**Which of the crystals that contain barium has the wanted band gap?**

I have 11 crystals that contain barium to choose from and want one with a band gap of 1.7 eV, within 0.1 eV. The band gap is calculated with r2SCANh in the unnamed code, candidate by candidate. Before these calculations, I relaxed the crystal structures with PBEsol.

For every candidate I already know the mean atomic mass, as the following table shows.

```
candidate  structure  mean atomic mass (u)
BaCaTi2O6      I-42m                 36.91
BaCd2P2        P-3m1                 84.82
BaCe2SnO6         R3                 63.23
BaCaZr2O6      I-42m                 45.59
BaSrCd4P4       C2/m                 79.85
BaCaSn2O6      I-42m                 51.08
Ba2ZrTiO6       Amm2                 50.97
Ba2HfTiO6       Amm2                 59.70
BaCaHf2O6      I-42m                 63.04
Ba2TiSnO6       Amm2                 53.72
Ba2TiSnO6     P4/mmm                 53.72
```

For crystals that contain barium, earlier results suggest that the band gap is mostly smaller where the mean atomic mass is higher. I let this guide the search.

1. For Ba2HfTiO6, the first crystal I calculate, the result is 4.1 eV.
2. To bring the value down, I go to a crystal with a higher mean atomic mass: BaCd2P2 (84.82 u). It gives 1.7 eV.

With this crystal I have found the one with 1.7 eV, after two runs in all.